Searching films with (11-20) faces for a target electron affinity

Among 11 films with (11-20) faces, we look for an electron affinity of 4.146 eV, with a tolerance of 0.100 eV. The electron affinity is calculated with HSEsol in the unnamed code, one crystal after another. Structure relaxation had been done separately, with PBEsol. The band gap of each candidate is known from previous calculations and is given in the table.

```
candidate          crystal structure                   film  band gap (eV)
Al3InSb3As(11-20)                R3m                  8.7 Å          0.900
Mg2Zn3S5(11-20)                  R3m                  7.7 Å          3.901
Ga5As3P2(11-20)                  R3m                  7.9 Å          1.625
AlInSbAs(11-20)                 P3m1                 13.0 Å          1.390
GaAlN2(11-20)                    R3m                  9.4 Å          3.275
Al4SbAsP2(11-20)                 R3m                  8.0 Å          1.435
Y3AlN4(11-20)                   R-3m                  6.7 Å          1.860
Ga4Sb2AsP(11-20)                   –  8 Å, P at the surface          1.353
Mg3ZnO4(11-20)                  R-3m                  4.5 Å          2.102
CuScO2(11-20)               P6_3/mmc                  4.8 Å          3.226
Pb5TeSeS3(11-20)                 R3m                  6.4 Å          0.964
```

The choice is guided by a trend seen in earlier results for films with (11-20) faces: a larger band gap mostly means a smaller electron affinity.

1. First we calculate Mg3ZnO4(11-20) and obtain 3.053 eV.
2. That falls short. A crystal with a smaller band gap is next, namely Al3InSb3As(11-20) at 0.900 eV, giving 4.132 eV.

The search ends here, since this crystal is the one sought.